Calculations with PBEsol in VASP 6.6.1 were used to find at which biaxial strain in the (0001) plane the minimum direct gap of Al2AsP (P3m1) came to 1.2 eV, within 0.1 eV. The available settings were limited to 0, +1.2, +2.4 and +3.6 %, and no runs were made at other values.

At 0 %, the starting point, the result was 1.9 eV. At the outermost setting, the first run had returned a value above the target. The search continued on the one remaining side with +1.2 %, which gave 1.7 eV. The straight line through the two most recent results crossed the target near +4.2 %. At +3.6 %, the nearest available setting, the result was 1.2 eV. The result lay within the tolerance around the target of 1.2 eV, so no further run was made.